For InCuSn2O6 (R3) we ask which strain along [11-20] under uniaxial stress gives a mean nearest-neighbour distance of 2.0594 Å within 0.0006 Å. The answer comes from a series of MACE-MPA-0 calculations carried out in MACE. Only -2, -1, 0, +1 and +2 % can be chosen as settings for a run.

At 0 %, the starting point, the result is 2.0582 Å. The value so far is too low. Since stretching a crystal usually moves its atoms apart, the next run uses +2 %, which gives 2.0616 Å. Fitting a straight line through the last two results gives about +0.7 %. The next run is at +1 %, as close as we can get, and it gives 2.0598 Å. This is close enough to 2.0594 Å, so the search is complete after three runs.